Strain along [110] under uniaxial stress needed for a chosen volume per atom in Zr3HfO8 (P-4m2)

Target: a volume per atom of 11.585 Å³ for Zr3HfO8 (P-4m2), within 0.008 Å³. I vary the strain along [110] under uniaxial stress and calculate with PET-OMat-S, using UPET. I have no settings other than 0, +0.8, +1.6 and +2.4 % to work with.

Starting point 0 %. Result: 11.478 Å³. Current result: too low. Because stretching a crystal usually gives it more volume, the next setting is +1.6 %. It gives 11.589 Å³. This is within tolerance: 11.589 Å³ at +1.6 %, after two runs. Between the runs, the exact target of 11.585 Å³ would lie at about +1.542 %.